Finding the biaxial strain in the (100) plane that gives SnSiO4 (C2) the wanted band gap

Goal: find the biaxial strain in the (100) plane at which the band gap of SnSiO4 (C2) is 2.81 eV, give or take 0.01 eV. The calculations are done with PBE in VASP 6.6.1. Only a fixed set of settings is available for runs, namely -3, -1.5, 0, +1.5 and +3 %.

The first run, at 0 %, gives 2.86 eV. That is too high, and from one run we cannot tell which way to go, so the second run is at -3 %. It gives 2.89 eV. Moving the other way, the run at +1.5 % gives 2.81 eV. With that, the result is inside the tolerance and no further runs are needed.

Below is the complete run log for this search, in the order the runs were made.

| strain (%) | band gap (eV) |
|---|---|
| 0 | 2.86 |
| -3 | 2.89 |
| 1.5 | 2.81 |